### Finding the pressure that sets the lattice parameter a of AlIr (CsCl type)

Target: a lattice parameter a of 2.9735 Å for AlIr (CsCl type), within 0.0020 Å. Setting: pressure. Method: PET-OMAD-S in UPET 0.3.1. Calculations are available only at 0, 2, 4 and 8 GPa.

At 0 GPa, the result is 2.9891 Å. The current result is too high. It is known that pressure usually shortens the lattice parameters. The search therefore moves to 2 GPa, which gives 2.9804 Å. Drawing a straight line through the last two results points to about 3.6 GPa. At the nearest setting, 4 GPa, the result is 2.9722 Å. This value is close enough to 2.9735 Å. The search is complete after three runs.